**Finding the biaxial strain in the (001) plane that gives PtSi (Pnma) a chosen density**

For PtSi (Pnma), which biaxial strain in the (001) plane gives a density of 12.60 g/cm³? Within 0.02 g/cm³ is close enough. Calculations with r2SCAN in VASP 6.6.1 will tell. Bear in mind that the runs are limited to -3.6, -2.4, -1.2 and 0 %.

Run one, at 0 %, returns 12.27 g/cm³.

So far the value is too low. Since stretching a crystal usually lowers its density, the search moves to -1.2 %. The result is 12.43 g/cm³.

Fit a straight line to the last two points. It meets the target at about -2.5 %. So the next run is at -2.4 %, the nearest setting, and gives 12.59 g/cm³.

This is within the tolerance, so the search ends.